# Finding the biaxial strain in the (10-10) plane that gives Ga2InAs3 (P3m1) a target maximum zone-centre phonon frequency without LO shift

The aim of this search is to find the biaxial strain in the (10-10) plane at which the maximum zone-centre phonon frequency without LO shift of Ga2InAs3 (P3m1) reaches 250.14 cm⁻¹, within 0.60 cm⁻¹. Each run is a PBEsol calculation in VASP 6.6.1. Only the settings -0.8, 0, +0.8 and +1.6 % can be computed.

The starting point is 0 %, and the result there is 254.04 cm⁻¹. The result lies above the target. With only one run, the direction is not yet known, so the next run is placed at +1.6 %. It gives 245.98 cm⁻¹. A linear estimate from the last two results places the target near +0.77 %. The next run is therefore at +0.8 %, the closest setting available, and it gives 250.07 cm⁻¹. That is close enough to the target of 250.14 cm⁻¹, and the search stops after three runs.

Each run mentioned above is summarised in the table that follows, in the order it was made.

| strain (%) | max. phonon at Γ, no LO shift (cm⁻¹) |
|---|---|
| 0 | 254.04 |
| 1.6 | 245.98 |
| 0.8 | 250.07 |